The lattice parameter c of Y3Si6N11 (P4bm) should reach 4.8894 Å within 0.0030 Å. The pressure is varied to find the point. Method: PBE, program: VASP. Calculations can be done for 0, 1.5, 3 and 4.5 GPa and for no other settings.

Run 1, at 3 GPa: 4.8518 Å. Current value: too low. Since pressure usually shortens the lattice parameters, the search moves toward 0 GPa. The run at 0 GPa gives 4.8879 Å. The value is within the tolerance. The target was 4.8894 Å. Runs made: two runs.